## Pressure and the change in volume per atom of ZnSe2C2 (Pc)

Calculations with PBEsol in VASP 6.6.1 show at which pressure the change in volume per atom of ZnSe2C2 (Pc) comes to −5.622 %, within 0.300 %. We can compute results at 2, 4, 6 and 8 GPa, and at no other setting.

A first run at 8 GPa gives −9.682 %.

The search started from an extreme setting. That run gave a value that was too low. All remaining settings therefore lie on one side. The next choice was 4 GPa, which gave −5.678 %. The value falls within the tolerance. The search took two runs in all.